### Finding the pressure that gives Mg2TeS (P4/mmm) a desired lattice parameter a

For Mg2TeS (P4/mmm), we searched for the pressure that brings the lattice parameter a to 3.8752 Å, allowing a deviation of 0.0100 Å, using MACE-MPA-0 as implemented in MACE. Runs are available at 0, 2, 4 and 8 GPa and at no other settings.

The first run, at 0 GPa, gives 3.9968 Å.

The value so far is too high. Since pressure usually shortens the lattice parameters, the next run moved to 4 GPa, which gave 3.9145 Å.

The direction was right, but the step was too small. A run at 8 GPa gives 3.8502 Å.

The search ends without a match. Settings 4 GPa and 8 GPa are neighbours, and their results bracket the target of 3.8752 Å without either falling within the tolerance. The closest is 8 GPa, with 3.8502 Å. Interpolating linearly between them puts the target at roughly 6.4 GPa.